Here the pressure is varied until the mean nearest-neighbour distance of CaCrO4 (I4_1/amd) comes to 1.73 Å, allowing 0.01 Å either way. Each run is a PBEsol calculation in Quantum ESPRESSO 7.5. Of all the settings one might want, only 0, 2.5, 5 and 10 GPa can actually be computed.

At 0 GPa the result is 1.77 Å. The value so far is too high. Since pressure usually brings the atoms closer together, the next setting to try is 2.5 GPa, which gives 1.76 Å. Fitting a straight line to the last two runs gives roughly 10.0 GPa. Taking the nearest available setting, 10 GPa, the result is 1.73 Å. That is within tolerance of the target, so the search stops here.